## Volume per atom of Nb (bcc) as a function of biaxial strain in the (001) plane

Calculations with MACE-MPA-0 in MACE are carried out at several settings of biaxial strain in the (001) plane in order to determine where the volume per atom of Nb (bcc) reaches 18.50 Å³, within 0.05 Å³. The set of admissible settings is restricted to -3, -1.5, 0, +1.5 and +3 %.

A first calculation is carried out at 0 %. It gives 18.25 Å³.

The present value is too low. As stretching a crystal usually gives it more volume, the appropriate next setting is +1.5 %. The calculation at this setting gives 18.51 Å³. The deviation from 18.50 Å³ is within the tolerance. The search is therefore complete after two runs.